AlAgO2 (R-3m): which strain along [0001] under uniaxial stress gives a maximum zone-centre phonon frequency without LO shift of 751.1 cm⁻¹, to within 3.0 cm⁻¹? Calculations with PBEsol in VASP should answer this. We are restricted to -3.6, -2.4, -1.2 and 0 %. Any other setting cannot be run.

Run 1, at 0 %, gives 695.0 cm⁻¹. A value below the target at the end of the range leaves only one direction open. The run with -2.4 % comes next and gives 731.5 cm⁻¹. A straight line through the last two runs reaches the target at about -3.7 %. Nearest available setting is -3.6 %, which gives 749.7 cm⁻¹. This is close enough to 751.1 cm⁻¹, so the search ends here, after three runs.